## Selecting a crystal with a set electron affinity from films that contain sulfur

Among 14 films that contain sulfur, the workflow seeks one with an electron affinity within 0.070 eV of 3.744 eV, calculating the electron affinity with WC in GPAW 26.7.0 for one candidate at a time. Geometries were relaxed with r2SCAN in a preceding step.

Each candidate's band gap, as obtained in earlier calculations, is given here.

```
candidate         crystal structure    film  band gap (eV)
Zn2BeSeS2(11-20)               P3m1   5.6 Å            2.4
BeS(110)                zinc blende  20.7 Å            4.2
PbSbS2Br(100)                  C2/m  20.5 Å            0.6
Ag2S3(100)                     Fdd2  15.0 Å            0.9
Pb4Te3S(100)                   C2/m  21.8 Å            0.7
CuAsS(010)                     Pnma   5.6 Å            0.9
MgHg2S3(11-20)                 P3m1   8.2 Å            1.4
Tl3AsSe2S(010)                   Cm  14.4 Å            1.0
PbS(001)                  rock salt   6.0 Å            1.7
ZnHgSeS(11-20)                 P3m1   8.1 Å            1.4
MgS2(11-20)                    R-3m   9.8 Å            1.0
TiSnS4(110)                    Imma   7.5 Å            0.6
Zn4TeSe2S(100)                I-42m   5.7 Å            2.0
MgBeHgS3(11-20)                P3m1   3.9 Å            2.6
```

Earlier results for films that contain sulfur indicate that those with a larger band gap mostly have a smaller electron affinity, and the search uses this. The first candidate is CuAsS(010), with an electron affinity of 4.002 eV. Next, with a larger band gap: MgHg2S3(11-20) (1.4 eV), giving 4.543 eV. For MgHg2S3(11-20), the result moved the wrong way despite its band gap, so the rule of thumb is not exact. The search goes on. Since the value is too high, the next candidate is Zn2BeSeS2(11-20), whose band gap is larger (2.4 eV). Result: 3.580 eV. The last two results give a linear estimate of about 2.2 eV for the band gap, so Zn4TeSe2S(100), at 2.0 eV, is next. It gives 3.735 eV. The search stops here, since this crystal matches 3.744 eV.